## Selecting from crystals that contain gallium on the basis of band gap

From a pool of 9 crystals that contain gallium, one candidate at a time is calculated with optB88-vdW in SIESTA, with the goal of finding a band gap of 4.890 eV to within 0.080 eV. Structural relaxation was carried out beforehand at the PBEsol level.

For each candidate, the mean atomic mass is available in advance and is shown below.

```
candidate      structure  mean atomic mass (u)
Ga3InCu4O8         P-3m1                    44
MgGa3InCdO8          R3m                    42
Al3GaO6               R3                    25
KScGa8              C2/m                    64
GaInSbP              R3m                    84
Na4AlGaNi2F14       C2/m                    26
Ga3In3SbAs2P3         Cm                    77
Ga4As3P              R3m                    67
GaIn2N3            P-3m1                    57
```

Among crystals that contain gallium, previous calculations show that a higher mean atomic mass generally accompanies a smaller band gap. The selection is informed by this correlation.

The first candidate, KScGa8, gives a band gap of 0.000 eV. Since the result lies below the target, the next candidate should have a lower mean atomic mass. The choice is Al3GaO6 (25 u), giving 4.888 eV. Agreement with 4.890 eV is achieved within the tolerance, identifying this crystal as the one sought.